Among 13 crystals of space group Fm-3m, we look for one whose formation energy comes to -2.475 eV/atom, allowing 0.070 eV/atom either way. We calculate the formation energy with PET-MAD-S 1.6 in UPET, one crystal at a time. Before we begin, it helps to look at the mean nearest-neighbour distance of each candidate. The values come from earlier calculations and are shown below.

| candidate | mean nearest-neighbour distance (Å) |
|---|---|
| K2AgWCl6 | 2.6777 |
| K2AgWI6 | 3.0426 |
| Tl2SnF6 | 2.2203 |
| Y6Tl2SiC | 2.6954 |
| Tl2HgBiF6 | 2.4843 |
| K6Br3N | 2.9570 |
| Cs2CdPbBr6 | 3.0416 |
| K2TlWF6 | 2.3297 |
| Cs2HgBiF6 | 2.5139 |
| In2SnF6 | 2.2187 |
| K2SeBr6 | 2.8300 |
| Cs2TeI6 | 3.2305 |
| K2AgWBr6 | 2.8354 |

When we choose among the candidates, a pattern from earlier results helps. In crystals of space group Fm-3m, those with a larger mean nearest-neighbour distance mostly also have a higher formation energy.

The first candidate is K2AgWCl6. Its formation energy comes out as -1.212 eV/atom.

To bring the value down, a crystal with a smaller mean nearest-neighbour distance is needed. Tl2SnF6, with a mean nearest-neighbour distance of 2.2203 Å, gives -2.452 eV/atom.

That is within the tolerance, which means we have found the crystal we wanted.